One of 11 crystals of space group Cm that contain phosphorus with a minimum direct gap of 0.64 eV, within a tolerance of 0.06 eV, is sought. The candidates are calculated in turn with PBEsol, using VASP. The table below lists the formation energy of the candidates, as obtained in earlier calculations.

| candidate | formation energy (eV/atom) |
|---|---|
| In5AsP4 | -0.1997 |
| Al4GaP5 | -0.5388 |
| Al3Ga2P5 | -0.5031 |
| Al5GaAs2P4 | -0.4919 |
| Ga5AsP4 | -0.3830 |
| B6PN5 | -0.8804 |
| Al5AsP4 | -0.5439 |
| Al5InP6 | -0.5093 |
| GaPN2O | -0.9549 |
| Al3GaSb3P | -0.1738 |
| Al5GaSb2P4 | -0.3425 |

The selection makes use of the observation, from earlier results for crystals of space group Cm that contain phosphorus, that a higher formation energy is mostly accompanied by a smaller minimum direct gap.

The first candidate is In5AsP4, for which a minimum direct gap of 0.34 eV is obtained. This result is too low, so a crystal with a lower formation energy is taken next: Al5GaSb2P4, with a formation energy of -0.3425 eV/atom. It gives 0.60 eV. This crystal is therefore the one that was sought, and the search ends.